The task is to tune the share of Si replaced by Pb for SiSn (Cm) until its density is 5.207 g/cm³, give or take 0.100 g/cm³. Each run is a vdW-DF-C09 calculation in SIESTA. The available settings are 0, 25, 50, 75 and 100 %. No other values can be run.

The search begins at 50 %, where the value is 5.969 g/cm³. The result lies above the target. To see which way to move, we run at 25 %. The value there is 5.272 g/cm³. That is close enough to 5.207 g/cm³. We stop here.